### Finding the biaxial strain in its plane that gives HfSn3Se6S2 (single layer) the wanted minimum direct gap

The question here is at which biaxial strain in its plane the minimum direct gap of HfSn3Se6S2 (single layer) reaches 0.713 eV, within 0.006 eV. I answer it with calculations using r2SCAN in VASP. For reference, the settings that can be run are -1.5, -0.75, 0, +0.75 and +1.5 %. Values in between cannot be computed directly.

The run at −1.5 % comes out at 0.596 eV. The value from the first run, taken at an end of the range, was too low. The settings left to try all lie on the same side of it. Of these, −0.75 % is next, with a result of 0.623 eV. From the last two runs, a linear estimate gives +1.75 %. The closest setting available is +1.5 %, and it gives 0.711 eV. The result is within the tolerance, so no further runs are needed. The search took three runs in total.